Searching crystals that contain hydrogen for a target mean nearest-neighbour distance

We search 15 crystals that contain hydrogen for a mean nearest-neighbour distance of 1.426 Å, allowing 0.040 Å. One candidate at a time is calculated with MACE-MPA-0 in MACE.

For all candidates, the mean atomic mass is known in advance:

```
candidate          mean atomic mass (u)
LiNbP3HO10 (C2)                   22.11
InHO2 (Pmn2_1)                    36.96
TaCrH (Amm2)                      77.98
HfFeH2 (Cmmm)                     59.09
KMgScH6 (P-6m2)                   12.71
La5Y3H8O8 (P-4m2)                 45.72
CeLu2H9 (P-3m1)                   41.59
Zr2VCoH6 (Amm2)                   29.84
KNaTe2H2 (Pm)                     53.22
LiCuH2 (R-3m)                     18.13
La2CeH9 (P-3m1)                   35.58
H4NF (P6_3mc)                      6.17
Na3PH6O7 (R3)                     12.82
TaNiH (Amm2)                      80.22
CeH3C3O6 (R3m)                    21.17
```

Among crystals that contain hydrogen, a higher mean atomic mass mostly goes with a larger mean nearest-neighbour distance, as earlier results show. The search uses this to pick candidates.

1. First comes HfFeH2, whose mean nearest-neighbour distance is 1.932 Å.
2. The result is too high. With a lower mean atomic mass of 29.84 u, Zr2VCoH6 is next and gives 1.795 Å.
3. The value exceeds the target. A crystal with a lower mean atomic mass is next, H4NF with 6.17 u, and it gives 1.150 Å.
4. The linear estimate from the last two results places the target near a mean atomic mass of 16.30 u. The closest candidate left is LiCuH2 (18.13 u), which yields 1.641 Å.
5. Joining the last two results by a straight line gives a mean atomic mass of about 12.89 u. Among those left, Na3PH6O7, at 12.82 u, is nearest. Its result is 1.408 Å.

This is the crystal sought. It was found after five runs.